Using PBEsol+D3(BJ) in PySCF 2.15.1, we calculate the effective electron mass of KH (rock salt) at several values of the pressure until it reaches 0.62 mₑ, within 0.01 mₑ. The geometries were taken from an earlier relaxation with PBEsol, a method different from the one used here. Calculations are available only at 0, 1.5, 3 and 6 GPa, so the answer has to be chosen from among these settings.

Starting at 0 GPa, the result is 0.58 mₑ. We started at one end of the available settings, and the value there is too low. Only the settings on the opposite side can help, so the next run uses 3 GPa and yields 0.66 mₑ. A straight line through the last two runs reaches the target at about 1.5 GPa. The nearest available setting is 1.5 GPa, which gives 0.62 mₑ. With this result inside the tolerance, the search is finished.